## Tuning the band gap of TlCl (CsCl type) by volume per atom

I ask at which volume per atom the band gap of TlCl (CsCl type) reaches 2.01 eV, within 0.03 eV, and answer it with PBE+D3(BJ) calculations in the unnamed plane-wave code. I can only run calculations at the following settings: 26.457, 27.298, 28.179, 28.261, 29.163, 30.065, 31.869 and 33.071 Å³.

At 28.179 Å³ the result is 2.07 eV.

That is too high, and one run does not show which way to go, so I make a second run at 30.065 Å³. It gives 2.23 eV.

Drawing a straight line through the two latest results, I expect the target at roughly 27.472 Å³. The nearest setting I can use is 27.298 Å³. It gives 1.99 eV.

This result lies close enough to 2.01 eV, and the search ends after three runs.